Using PBE0@PBE in GPAW 26.7.0, we look for the pressure that brings the band gap of Ta3NbO10 (Amm2) to 5.554 eV, within 0.020 eV. The crystal structures were relaxed beforehand with PBEsol, and these calculations start from those structures. Keep in mind, though, that runs are possible at 0, 1.5, 3 and 4.5 GPa and nowhere in between.

First we try 0 GPa. That gives 5.297 eV. An extreme setting was tried first, and its value is too low. The search therefore moves to the remaining side, starting with 3 GPa, which yields 5.551 eV. This lands close enough to 5.554 eV, so we are done after two runs.